Find one of 8 strontium-doped crystals that contain nitrogen whose change in volume per atom is 1.26 %, within 0.10 %. You compute the candidates one after another using r2SCAN in the unnamed code.

The following table shows, for each candidate, the distance to the site's neighbours that earlier calculations report.

```
candidate  crystal structure                      defect  mean distance to neighbours (Å)
CaPdBN                P4/nmm  Sr-doped, cell of 64 atoms                           2.6861
WN                   WC type  Sr-doped, cell of 36 atoms                           2.3974
Y3Sc4N7                  R3m  Sr-doped, cell of 42 atoms                           2.5267
Y3Sc2InN6               P3m1  Sr-doped, cell of 36 atoms                           2.5292
YN                 rock salt  Sr-doped, cell of 54 atoms                           2.5746
LaN3O6                   R3m  Sr-doped, cell of 50 atoms                           2.6582
MoN                 P6_3/mmc  Sr-doped, cell of 32 atoms                           2.3777
ScCu2N2Cl              P-6m2  Sr-doped, cell of 24 atoms                           2.4634
```

The choice follows a trend from earlier results for strontium-doped crystals that contain nitrogen. Where the distance to the site's neighbours is larger, the change in volume per atom is mostly smaller.

Sr-doped LaN3O6 comes first, with a change in volume per atom of 0.69 %. That is too low, so the next candidate has a smaller distance to the site's neighbours: Sr-doped YN, with 2.5746 Å. It gives 0.84 %. Since the value falls short of the target, Sr-doped Y3Sc2InN6 comes next, with a smaller distance to the site's neighbours of 2.5292 Å. It gives 1.24 %. That matches the target of 1.26 %, and the search ends after three runs.